For SnS2 (single layer), we vary the biaxial strain in its plane and calculate the ionisation energy with PW91 in SIESTA until it meets 6.835 eV, within 0.008 eV. Our setup supports runs at 0, +0.75, +1.5 and +3 % only.

The first run, at +1.5 %, gives 6.886 eV.

To find the direction after a result above the target, we run at +0.75 % and obtain 6.839 eV.

This value falls within the tolerance, and the search concludes.